Out of 14 crystals that contain hafnium, one with a minimum direct gap of 4.2 eV is sought, within 0.1 eV. Each candidate is calculated in turn with r2SCAN in GPAW.

For each candidate, the formation energy is already known from previous calculations. The table lists these values.

| candidate | formation energy (eV/atom) |
|---|---|
| HfGeO3 (cubic perovskite) | -2.2106 |
| HfPbSO2 (P4/mmm) | -2.1833 |
| HfCu2HgSeS3 (Cm) | -0.7406 |
| SrHfFe2O6 (R3) | -2.5680 |
| ZrHfSi2O8 (Immm) | -3.0754 |
| HfO2 (P2_1/c) | -3.7992 |
| BaSrZrHfO6 (P4/mmm) | -3.6003 |
| KLaZrHfO6 (I-4) | -3.5027 |
| Zr3HfS8 (Amm2) | -1.5951 |
| HfSnO4 (P-42_1m) | -2.7922 |
| HfTi2Pb3O9 (Cmmm) | -2.5672 |
| HfTeH2O6 (R-3) | -1.6496 |
| Ba2HfTiO6 (Amm2) | -3.5010 |
| ZrHfGe2Se8 (C222) | -0.6427 |

Among crystals that contain hafnium, a higher formation energy mostly goes with a smaller minimum direct gap, according to earlier results. The search uses this as a guide. The first candidate is HfGeO3. Its minimum direct gap comes out as 2.2 eV. The result is below the target. A crystal with a lower formation energy is next, HfO2 at -3.7992 eV/atom, and it gives 4.7 eV. A linear estimate through the last two points gives a formation energy of about -3.4815 eV/atom. The nearest candidate still untried is Ba2HfTiO6, at -3.5010 eV/atom, and it gives 3.4 eV. A straight line through the last two results puts the target at a formation energy of about -3.6845 eV/atom. Of the remaining candidates, BaSrZrHfO6 comes nearest, with -3.6003 eV/atom, and gives 4.2 eV. This is the crystal the search was aiming for.